Finding a wanted elastic constant C11 among crystals that contain scandium

Using UPET 0.3.1 with PET-MAD-S 1.6, we go through 8 crystals that contain scandium, one at a time, to find an elastic constant C11 of 231.61 GPa within 8.00 GPa.

Earlier calculations give the formation energy of each candidate, listed below.

```
candidate           formation energy (eV/atom)
Y2Sc5GaN8 (P4/mmm)                      −1.831
YScAlN3 (P3m1)                          −1.742
ScGaAsN (P3m1)                          −1.049
ScTaP2 (P6_3/mmc)                       −1.199
Sc5PN4 (I4/m)                           −1.926
ScIrSi3 (I4mm)                          −0.662
ScN (rock salt)                         −2.234
LiY6Sc (P-6m2)                           0.096
```

Earlier results for crystals that contain scandium show that those with a higher formation energy mostly have a lower elastic constant C11. We use this to guide the choice. We start with LiY6Sc, whose elastic constant C11 comes out as 58.63 GPa. With the result below the target, the next choice is ScGaAsN, which has a lower formation energy of −1.049 eV/atom. Its result is 172.19 GPa. A linear estimate from the last two results points to a formation energy near −1.648 eV/atom. Among those left, YScAlN3 is closest with −1.742 eV/atom, and its result is 355.87 GPa. A straight line through the last two results puts the target at a formation energy of about −1.273 eV/atom. Of the crystals left, ScTaP2 comes nearest, at −1.199 eV/atom, and gives 229.17 GPa. That matches the target of 231.61 GPa, so this is the crystal we were looking for, found after four runs.